## A crystal with the wanted energy above the bulk, picked from sheets that contain bismuth

Which of these 10 sheets that contain bismuth has an energy above the bulk of 0.184 J/m², give or take 0.009 J/m²? We work through them one by one with PBE+D3(BJ) runs in Quantum ESPRESSO 7.5.

Earlier calculations give the layer spacing for all candidates, collected in this table.

| candidate | form | layer spacing (Å) |
|---|---|---|
| BiSbI6 | 3 layers | 6.8686 |
| BiIO | 3 layers | 9.1363 |
| BiTeCl | 2 layers | 6.2776 |
| NaBiCl4 | 2 layers | 5.7831 |
| Bi2Se3 | 3 layers | 9.5141 |
| BiTeI | 2 layers | 6.8734 |
| ZnBi2Se4 | 2 layers | 12.5853 |
| Bi2TeSeS | 2 layers | 9.6158 |
| Bi2Se2S | 2 layers | 9.4133 |
| LiBiCl4 | 3 layers | 5.9126 |

Earlier results for sheets that contain bismuth show that those with a larger layer spacing mostly have a higher energy above the bulk, which helps pick the next candidate.

BiSbI6 goes first and gives 0.226 J/m².

Since the value exceeds the target, the next candidate is LiBiCl4, whose layer spacing is smaller at 5.9126 Å. Its result is 0.187 J/m².

That matches 0.184 J/m² within the tolerance, so this is our crystal.